Thickness of a film with (010) faces and the work function of Ga (Cmce)

This section records a search for the thickness of a film with (010) faces at which the work function of Ga (Cmce) equals 4.19 eV to within 0.03 eV. All runs used r2SCAN+D3(BJ) in GPAW. For the structures I relied on a prior relaxation with PBE. The answer has to come from runs at 3.9, 7.7, 11.6 and 15.5 Å, as I cannot run at any other setting.

At 15.5 Å, the first run gives 4.72 eV. My first run used a setting at one end of the range, and its value came out too high. That leaves only the settings on one side, so I ran 7.7 Å next. It gives 4.44 eV. Not yet far enough, though in the right direction. At 3.9 Å the result is 4.17 eV. This is within the tolerance, so I ended the search here.

The table below records every run, in the order in which I performed them.

| thickness (Å) | work function (eV) |
|---|---|
| 15.5 | 4.72 |
| 7.7 | 4.44 |
| 3.9 | 4.17 |